# Matching a required formation energy within crystals that contain boron

The task in this entry is to find, among 13 crystals that contain boron, one whose formation energy is -0.871 eV/atom within 0.050 eV/atom. Each candidate is calculated separately with HSE06 in VASP. The table below gives the known mean atomic mass of all candidates.

| candidate | structure | mean atomic mass (u) |
|---|---|---|
| LiBS2 | I-42d | 20 |
| SrB2C2 | I4/mcm | 27 |
| InAu2BS4 | I-4 | 81 |
| AlBN2 | R3m | 16 |
| InBN2 | R3m | 38 |
| GaBN2 | P-4m2 | 27 |
| B8SbAsP6 | Amm2 | 29 |
| Na2BH4ClO4 | P4/nmm | 13 |
| InB4Sb4P | I-4 | 68 |
| CuBSe2 | I-42d | 58 |
| B2PN | P-4m2 | 17 |
| CuBS2 | I-42d | 35 |
| B2SbP | P-4m2 | 44 |

In earlier results for crystals that contain boron, crystals with a higher mean atomic mass mostly had a higher formation energy. I rely on this when picking the next candidate.

Beginning with InBN2, I get 0.154 eV/atom. The value exceeds the target. Next comes Na2BH4ClO4, with a lower mean atomic mass of 13 u, and it gives -1.668 eV/atom. Too low. I therefore pick B8SbAsP6, whose mean atomic mass is higher at 29 u, and obtain -0.295 eV/atom. On a straight line through the last two results the target lies at a mean atomic mass of about 22 u, so I go to LiBS2, which comes nearest among the rest at 20 u. It yields -0.881 eV/atom. This crystal meets the target of -0.871 eV/atom, so the search ends here.